The task is to pick from 13 crystals of space group P3m1 one whose mean nearest-neighbour distance is 2.08 Å, to within 0.03 Å. I run MACE-MPA-0 calculations in MACE for one candidate after another. Known in advance is the mean atomic mass of each candidate, as follows.

```
candidate   mean atomic mass (u)
CoNiRuSi6                  43.02
InCuAg2                    98.53
LaGdSO2                    72.04
LaGd3S6                    80.30
Si5GeC4                    26.11
ZrHfNbN3                   67.44
TaCr3CN3                   48.87
Al3CuAg                    50.47
AlGaIn2As4                 78.25
Zn2SnS3                    57.61
AlGaSiO                    35.20
Y2AlGaN4                   41.32
In2BAs3                    77.54
```

I choose using a trend from earlier results for crystals of space group P3m1: where the mean atomic mass is higher, the mean nearest-neighbour distance is mostly larger as well.

My first choice is CoNiRuSi6, which gives 2.34 Å.

The value is too high, so the next candidate is Si5GeC4, with a lower mean atomic mass of 26.11 u. It yields 1.95 Å.

A linear estimate from the last two results gives a mean atomic mass of about 31.75 u. The closest remaining candidate is AlGaSiO (35.20 u), which yields 2.08 Å.

This is the crystal I was looking for, found after three runs.